## Electronic permittivity of GaP (zinc blende) as a function of strain along [001] under uniaxial stress

For GaP (zinc blende), the strain along [001] under uniaxial stress is sought that gives an electronic permittivity of 10.647 to within 0.005. Each setting is evaluated with PBEsol in VASP. Because the runs were restricted to -1.6, -0.8, 0, +0.8 and +1.6 %, intermediate settings are not considered here.

The first run, at +1.6 %, gives 10.682. Because the opening run at the extreme end of the range already produced a value above the target, the search could move in one direction only. At 0 % the result was 10.616.

A linear estimate based on the last two results gives about +0.75 %. At +0.8 %, the nearest available setting, the value is 10.644. Since the target of 10.647 is met within the tolerance, the search stops here.